## Finding the biaxial strain in the (0001) plane that gives InAsO4 (P3_121) a chosen density

We want to find the biaxial strain in the (0001) plane at which InAsO4 (P3_121) has a density of 4.599 g/cm³, within 0.009 g/cm³. To find it, we use calculations with PBEsol, carried out in VASP 6.6.1. Calculations are available only at the following settings: 0, +0.8, +1.6 and +2.4 %.

We start at 0 % and obtain 4.662 g/cm³. The value so far is too high. Since stretching a crystal usually lowers its density, the next setting should lie on the side this indicates, so we try +0.8 %. It gives 4.601 g/cm³. This lies close enough to the target, and we stop here.